There are 11 crystals of three elements to choose from, and the one wanted has a Debye temperature of 152.8 K, to within 20.0 K. Its Debye temperature is found by calculations with MACE-MPA-0 in MACE, done for one candidate after another. The following table shows the mean nearest-neighbour distance of the candidates, which is known from earlier calculations.

| candidate | mean nearest-neighbour distance (Å) |
|---|---|
| Zr4Cr3N7 (C2/m) | 2.112 |
| Mn2Co3Ni3 (P-4m2) | 2.512 |
| TiNbAl2 (Cmmm) | 2.785 |
| Y2Si2O7 (P2_1/c) | 1.757 |
| BeSO4 (I-4) | 1.507 |
| InCu7O4 (C2/m) | 1.902 |
| Yb3SnO (Pm-3m) | 2.594 |
| Na2Sn5Bi (I4/mmm) | 3.356 |
| Zn2AlCu5 (I4/mmm) | 2.599 |
| Co3NiTe4 (P2/m) | 2.627 |
| VMnB2 (Amm2) | 1.979 |

For crystals of three elements, previous calculations suggest that a larger mean nearest-neighbour distance usually goes together with a smaller value of the Debye temperature. The search made use of this trend. For the first candidate, VMnB2, the calculated Debye temperature is 850.2 K. The value is too high. The next choice is therefore Na2Sn5Bi, which has a larger mean nearest-neighbour distance of 3.356 Å, and its result is 156.5 K. With this value inside the tolerance, this crystal is the one that was looked for.